We look for the share of Sb replaced by As that brings the volume per atom of AlSb (zinc blende) to 26.8 Å³, to within 0.3 Å³, calculating with PBE in VASP 6.6.1. The settings available for the runs were 0, 25, 50, 75 and 100 %, and no others.

Starting with 25 %, we get 28.5 Å³.

Since the value is too high and one run leaves the direction open, we add a run at 0 %, giving 30.3 Å³.

Drawing a straight line through the last two results, we expect the target at about 49 %. The nearest setting we can use is 50 %. It gives 26.8 Å³.

Since the result now agrees with the target within the tolerance, no further runs are needed.